**Setting the ionisation energy of Zn2BeTeSe2 (P3m1) by way of the thickness of a film with (11-20) faces**

The target for Zn2BeTeSe2 (P3m1) is an ionisation energy of 6.046 eV, within 0.010 eV. The setting to find is the thickness of a film with (11-20) faces, and r2SCAN calculations in the unnamed plane-wave code are used for it. The available settings are 4, 6, 8 and 9.9 Å, and no others.

The first run, at 6 Å, gives 5.895 eV. That falls short of the target. A second run at 4 Å should show the direction, and it gives 6.042 eV. This meets the target, and we stop.